# Band gap of MgHf2O5 (Cmcm) as a function of pressure

Calculations with PBEsol in VASP 6.6.1 are used to determine the pressure at which MgHf2O5 (Cmcm) has a band gap of 4.89 eV, within 0.01 eV. Runs can be carried out at 0, 2.5, 5 and 7.5 GPa, and at no other settings.

The first run, at 0 GPa, gives 4.84 eV.

Because the opening run at the extreme end of the range already produced a value below the target, the search could move in one direction only. At 2.5 GPa the result was 4.89 eV. Since the target of 4.89 eV is met within the tolerance, the search stops here.